# Finding the pressure that gives PbTiO3 (P4mm) a chosen density

Our question: at what pressure does the density of PbTiO3 (P4mm) reach 8.91 g/cm³, within 0.04 g/cm³? We answer it with AM05 calculations in SIESTA. The answer must come from the settings we can actually run. Those are 0, 4, 8 and 16 GPa, and only those.

The first run is at 0 GPa. It gives 8.04 g/cm³.

So far the value is too low. Since pressure raises the density, the search moves to 8 GPa. That run gives 8.56 g/cm³.

Fit a straight line to the last two points. The target falls at roughly 13.4 GPa. So we run at 16 GPa, the nearest setting. We get 8.89 g/cm³.

This is within the tolerance, and the search ends. In total we made three runs.